### Tuning the volume per atom of HfTiTaVSi8 (Cm) through the strain along [010] under uniaxial stress

At which strain along [010] under uniaxial stress does the volume per atom of HfTiTaVSi8 (Cm) come to 14.51 Å³, within 0.01 Å³? This question is answered here with MACE-MPA-0 calculations in MACE. Only the settings -1, 0, +1 and +2 % were available for the runs.

The search begins at 0 %, where the result is 14.57 Å³. Physics gives a clear hint here: stretching a crystal usually gives it more volume. With the value too high, the next setting to try was -1 %, and it produced 14.51 Å³. Since this result lies within the tolerance, the search was complete after two runs.